Which of 12 crystals of space group P2 has an effective hole mass of 1.817 mₑ, within 0.090 mₑ? Candidates are calculated one by one with PBEsol in VASP 6.6.1.

For each candidate, earlier calculations have already given the minimum direct gap:

| candidate | minimum direct gap (eV) |
|---|---|
| Sc5AlIn2N8 | 1.273 |
| La4Cu2AgAuSe8 | 0.954 |
| Ti3GeO8 | 2.454 |
| HfSn3O8 | 2.309 |
| AuBiTe2O8 | 1.094 |
| TaNbAl2O8 | 3.581 |
| HfTi3O8 | 2.748 |
| Si2GeSnO8 | 2.926 |
| LuYTaNbO8 | 3.755 |
| NaInW2O8 | 3.027 |
| Zn2TeSe | 0.426 |
| SiGeSnSe6 | 0.315 |

In earlier results on crystals of space group P2, minimum direct gaps and effective hole masses mostly rise together: a larger minimum direct gap, a larger effective hole mass. That guides the choice. The first candidate is Sc5AlIn2N8. Its effective hole mass comes out as 0.652 mₑ. The last result is below the target, so the search moves to a larger minimum direct gap. Si2GeSnO8, with 2.926 eV, gives 1.786 mₑ. The search ends here, after two runs. This crystal is the one sought.